We look for the biaxial strain in the (11-20) plane that brings the volume per atom of In2AsN (R3m) to 23.085 Å³ (tolerance 0.020 Å³), calculating with PBE in SIESTA. Calculations can be done at -0.5, 0, +0.5 and +1 % and at no other setting.

At 0 %, the result is 22.853 Å³.

The value so far is too low. Since stretching a crystal usually gives it more volume, the next setting to try is +1 %. It gives 23.097 Å³.

Good enough. The search is finished.